The task: find the biaxial strain in the (010) plane that gives FeNiPdPt (Pmmm) a density of 12.901 g/cm³, within 0.020 g/cm³. We calculate with PBE in GPAW. We can run the calculation only at -3.6, -2.4, -1.2 and 0 %.

Run one uses 0 % and yields 12.622 g/cm³. Here stretching a crystal usually lowers its density. Our result is too low, so -2.4 % is the sensible next step. It yields 12.907 g/cm³. The result is within the tolerance, so no further run is needed.